This section looks for the pressure that gives Ti2AlBiO6 (P4/mmm) a mean nearest-neighbour distance of 2.061 Å, within 0.002 Å. All runs use PBEsol in VASP 6.6.1. Calculations are available only at 0, 2.5, 5, 7.5 and 10 GPa.

The search starts at 10 GPa. The result is 2.056 Å. A result that is too low calls for a change of setting. The change is chosen because pressure usually brings the atoms closer together. 5 GPa is taken next. It yields 2.072 Å. The last two runs define a straight line. It meets the target at about 8.4 GPa. The next run is at 7.5 GPa, the nearest available setting, and gives 2.064 Å. Between 7.5 GPa and 10 GPa there is no further setting. Their results enclose the target of 2.061 Å. Neither lies within the tolerance. 7.5 GPa is closest, with 2.064 Å. The target would be reached at about 8.4 GPa on a straight line.